# Finding the strain along [0001] under uniaxial stress that gives Ga5InAsP5 (P3m1) the desired minimum direct gap

Calculations with HSE06@PBE in GPAW were used to determine at which strain along [0001] under uniaxial stress the minimum direct gap of Ga5InAsP5 (P3m1) comes to 1.56 eV, within 0.01 eV. The calculations start from structures that had already been relaxed with PBE. Runs are available at -1, 0, +1 and +2 % and at no other settings, which means the setting in question can only be one of these.

A first calculation at 0 % yields 1.50 eV. As the result is too low and the direction of change is not yet known, the next run is placed at +1 %, which yields 1.41 eV. A straight line through the last two runs reaches the target at about -0.7 %, so the nearest available setting, -1 %, is taken next and gives 1.56 eV. Since the value is within the tolerance, the search ends at this run, having used three runs in total.

Taken together, the runs described above are summarized below in the order of their execution.

| strain (%) | minimum direct gap (eV) |
|---|---|
| 0 | 1.50 |
| 1 | 1.41 |
| -1 | 1.56 |